**Screening of single layers that contain oxygen for a chosen value of the electron affinity**

Which of 13 single layers that contain oxygen reaches an electron affinity of 2.6 eV within 0.2 eV? I address this with PBEsol calculations in GPAW 26.7.0, one candidate after another. All structures were relaxed with PBE prior to the calculations reported here. The table gives the band gap of every candidate, as obtained in earlier calculations.

```json
[
  {"candidate": "CaSnO2", "band gap (eV)": 1.91},
  {"candidate": "Bi2Te2O", "band gap (eV)": 0.43},
  {"candidate": "CuAuCl2O4", "band gap (eV)": 0.94},
  {"candidate": "CuAuO4F2", "band gap (eV)": 1.15},
  {"candidate": "MgPbO2", "band gap (eV)": 2.42},
  {"candidate": "GeSnO2", "band gap (eV)": 2.48},
  {"candidate": "Bi2S2O", "band gap (eV)": 1.01},
  {"candidate": "ZnSnO2", "band gap (eV)": 2.47},
  {"candidate": "CuAuBr2O4", "band gap (eV)": 0.83},
  {"candidate": "MoO3", "band gap (eV)": 1.84},
  {"candidate": "IO3", "band gap (eV)": 1.87},
  {"candidate": "Pb4S3O", "band gap (eV)": 0.95},
  {"candidate": "SnPbO2", "band gap (eV)": 2.45}
]
```

In earlier results for single layers that contain oxygen, candidates with a larger band gap mostly showed a smaller electron affinity. I choose the next candidate accordingly. I begin with MoO3 and find an electron affinity of 6.7 eV. Since the value is too high, the next candidate should have a larger band gap. I take GeSnO2 (2.48 eV), which yields 2.5 eV. I therefore take this crystal as the one I was looking for, since its result meets the target within the tolerance. In total I made two runs.